This entry records a search among 11 crystals of two elements for one with an elastic constant C11 of 77 GPa, to within 10 GPa. Candidates are calculated one after another using revTPSS in VASP 6.6.1.

Earlier calculations provide the mean nearest-neighbour distance for every candidate, as given in the following table.

| candidate | structure | mean nearest-neighbour distance (Å) |
|---|---|---|
| RbF | rock salt | 2.845 |
| ZrN | rock salt | 2.291 |
| BeNi | CsCl type | 2.236 |
| Ge3As4 | P-43m | 2.483 |
| ScSb | rock salt | 2.920 |
| ScN | rock salt | 2.257 |
| GaNi | CsCl type | 2.481 |
| YSb | rock salt | 3.082 |
| Sn3As4 | P-43m | 2.655 |
| PbSe | rock salt | 3.072 |
| GeSn | zinc blende | 2.658 |

For crystals of two elements, previous results indicate that the elastic constant C11 is mostly lower when the mean nearest-neighbour distance is larger. This is used to order the candidates. The search began with GaNi. Its elastic constant C11 came out as 207 GPa. The result exceeds the target. The next candidate is therefore Sn3As4, whose mean nearest-neighbour distance is larger at 2.655 Å. Its result was 61 GPa. The value lies below the target. The next calculation was for Ge3As4, which has a smaller mean nearest-neighbour distance (2.483 Å), and the result was 84 GPa. The result matches the target of 77 GPa, so this is the crystal that was looked for. The search took three runs.